Question: which of 13 films that contain copper has an electron affinity of 4.36 eV, within 0.07 eV? The electron affinity is calculated for one candidate at a time, with r2SCAN in the unnamed plane-wave code.

The table below gives the band gap of the candidates as found in earlier calculations.

```
candidate          crystal structure                     film  band gap (eV)
Ba2Cu2O3(100)                   C2/m                    6.5 Å           2.02
Sr2ZnCu2S2O2(100)             I4/mmm                    7.9 Å           1.10
AlInCu2O4(11-20)               P-3m1                    4.7 Å           0.55
In2CuAsSe2(100)                I-4m2                    8.4 Å           0.33
CuCl(110)                zinc blende                   11.2 Å           1.87
CuGeAsSe(11-20)                  R3m                    7.9 Å           0.39
CuAsS(100)                      Pnma                   11.3 Å           0.31
InCuO2(11-20)                   R-3m                    6.7 Å           0.55
ScIn2Cu3O6(010)                 C2/m                    4.9 Å           0.91
Cu2SiTe3(100)                   Imm2                    4.2 Å           0.87
Al2CuAgTe4(100)                I-42m                   15.2 Å           0.88
Sc2AlCu3O6(11-20)                  –  10 Å, Al at the surface           2.50
GaCuO2(11-20)                   R-3m                    7.4 Å           0.91
```

Among films that contain copper, a larger band gap mostly goes with a smaller electron affinity, according to earlier results. The choice follows this.

Run 1 is InCuO2(11-20). Result: 4.10 eV. The result lies below the target. The next candidate therefore has a smaller band gap: In2CuAsSe2(100), at 0.33 eV, which gives 4.43 eV. Match found. The search ends with this crystal.